### Which of the films that contain oxygen has the required minimum direct gap

Using PBEsol in the unnamed plane-wave code, we calculate the minimum direct gap of 12 films that contain oxygen one by one until we find a value within 0.100 eV of 4.265 eV.

The mean nearest-neighbour distances of the candidates, known from earlier calculations, are as follows:

\begin{tabular}{lrrr}
\hline
candidate & crystal structure & film & mean nearest-neighbour distance (Å) \\
\hline
ZrSiO4(001) & – & 13 Å, O at the surface & 1.73 \\
Ti3O5(001) & Cmcm & 5.0 Å & 1.85 \\
SnO2(0001) & P3\_121 & 6.3 Å & 1.98 \\
TiO2(100) & Pbcn & 11.3 Å & 1.84 \\
Th2CeO6(001) & Immm & 11.7 Å & 2.29 \\
CdO(001) & P4\_2/mnm & 7.2 Å & 2.10 \\
ZnMoO4(001) & P2/c & 4.9 Å & 1.79 \\
Y2Si2O7(110) & C2/m & 16.1 Å & 1.74 \\
KClO3(010) & P2\_1/m & 11.2 Å & 1.74 \\
Sc2O3(0001) & P-3m1 & 11.1 Å & 2.10 \\
ZrTiO4(100) & Pmn2\_1 & 5.8 Å & 1.84 \\
La2ScInO6(010) & P2\_1/c & 11.7 Å & 2.13 \\
\hline
\end{tabular}

Earlier results for films that contain oxygen show that those with a larger mean nearest-neighbour distance mostly have a smaller minimum direct gap. We use this to guide the choice of the next candidate.

First up is Th2CeO6(001), with a calculated minimum direct gap of 1.788 eV. The result falls short, so we pick SnO2(0001), with a smaller mean nearest-neighbour distance of 1.98 Å. Its result is 1.512 eV. The rule of thumb failed for SnO2(0001), whose result moved away from the target. Mean nearest-neighbour distance is only part of the picture, and the search goes on. To bring the value up toward the target, we try a smaller mean nearest-neighbour distance. Y2Si2O7(110), at 1.74 Å, gives 4.289 eV. That meets the requirement, and this crystal is the one the search was after. The search took three runs.